This search looks for the strain along [001] under uniaxial stress that brings the transverse strain of GeS2 (I-42d) to 0.90 %, within 0.20 %, using r2SCAN in the unnamed code. The settings open to us are limited to -3, -1.5, +1.5 and +3 %.

A first calculation at -3 % yields 1.62 %. Current result too high, and a crystal that is stretched in one direction usually shrinks across it, so the search moves to -1.5 %. Result: 0.82 %.

This is within the tolerance, so the search ends. By interpolation between the runs, the setting for exactly 0.90 % is about -1.65 %.